Matching a required density within crystals that contain oxygen

Among 17 crystals that contain oxygen, a density of 5.92 g/cm³, within 0.20 g/cm³, is sought. Each candidate is calculated in turn with PBE in CP2K. The following table gives the known mean atomic mass of each candidate.

| candidate | mean atomic mass (u) |
|---|---|
| V2ZnCdO7 (C2) | 35.6 |
| ScBiTeO2 (I4mm) | 82.7 |
| Mg2GeSnO6 (R3) | 33.6 |
| Si2GeSnO8 (Imm2) | 31.3 |
| BaHf2PbO6 (I4mm) | 79.8 |
| ZnSnO3 (C2/m) | 46.4 |
| Hf2N2O (I4/mmm) | 80.2 |
| K3Ta2NbO9 (P4/mmm) | 47.7 |
| Hf2TiSnPb4O12 (Imm2) | 77.2 |
| WMoTeO9 (P2/m) | 45.9 |
| CdTiO3 (R-3) | 41.7 |
| ZrNbO4 (P4/mmm) | 41.4 |
| LiVSO (P3m1) | 26.5 |
| LaNbGe2O6 (Amm2) | 47.3 |
| ZrTiO4 (P-3m1) | 33.8 |
| Zr4SN4O (Cm) | 46.9 |
| Li4YNbO6 (C2) | 25.5 |

For crystals that contain oxygen, earlier results link a higher mean atomic mass to a higher density in most cases. The choice follows this rule. Hf2TiSnPb4O12 is calculated first and gives 9.10 g/cm³. The value lies above the target, so WMoTeO9 is chosen for its lower mean atomic mass, 45.9 u. It yields 4.94 g/cm³. Following a linear estimate, the target should lie at a mean atomic mass of about 53.3 u. No remaining crystal is closer to this than K3Ta2NbO9, at 47.7 u. Its result is 6.14 g/cm³. Too high. Next is a crystal with a lower mean atomic mass: ZnSnO3, at 46.4 u. It gives 5.95 g/cm³. That is close enough to the target, and this crystal is the one looked for.